The question here is which of 13 crystals of space group P4/mmm has a transverse speed of sound of 3.38 km/s, within 0.10 km/s. The transverse speed of sound is calculated with MACE-MPA-0 in MACE, one candidate at a time.

The table below gives the known mean atomic mass of each candidate.

| candidate | mean atomic mass (u) |
|---|---|
| Nb2CoRu | 86 |
| Ba2TaAlO6 | 58 |
| BaSr2Nb3O9 | 49 |
| ZnFeCo2 | 60 |
| K6BiAs | 65 |
| TiAl2Rh | 51 |
| Zr2CO | 53 |
| TiAl2Co | 40 |
| Ca2TaAlO6 | 38 |
| In2Ag3Sn | 112 |
| Ca4AsPO | 40 |
| CuIr | 128 |
| Ti2ZnNi | 55 |

The choice was guided by earlier results for crystals of space group P4/mmm, where those with a higher mean atomic mass mostly had a lower transverse speed of sound. The first calculation, for CuIr, gave 2.03 km/s. Too low, so the search moved to a lower mean atomic mass. The next candidate, Nb2CoRu with 86 u, gave 2.17 km/s. The value is too low, so the next choice was Ti2ZnNi, whose mean atomic mass is lower at 55 u. It came out at 2.30 km/s. Since the result is below the target, I moved to a lower mean atomic mass and took Ca2TaAlO6 (38 u), which gave 4.26 km/s. A straight line through the last two results puts the target at a mean atomic mass of about 46 u. Of the candidates left, BaSr2Nb3O9 comes nearest, at 49 u, and it gave 3.53 km/s. From the two latest results, a straight line suggests a mean atomic mass of roughly 51 u. Among the remaining candidates, TiAl2Rh is closest with 51 u. Its result was 3.10 km/s. The short version is that the search found nothing. Its guiding rule and the values we have so far point to a mean atomic mass between 49 u and 51 u for the crystal we are after. Among the candidates still untried, none has a value in that interval. Of everything we computed, BaSr2Nb3O9 was nearest, at 3.53 km/s.